The goal is to find the biaxial strain in the (0001) plane at which the density of Ag6TeSe5 (P3m1) comes to 6.188 g/cm³, give or take 0.010 g/cm³. The tool for this is MACE-MPA-0, run in MACE. The calculations could be run only at -4.5, -3, -1.5 and 0 %.

The first run, at 0 %, gives 5.991 g/cm³. So far the value is too low. Physics tells us that stretching a crystal usually lowers its density. That points the search toward -1.5 %. The run there gives 6.088 g/cm³. Drawing a straight line through the last two results points to about -3.0 %. The closest setting we can use is -3 %. It gives 6.186 g/cm³. With 6.186 g/cm³ at -3 %, the target of 6.188 g/cm³ is met. Three runs were needed in all.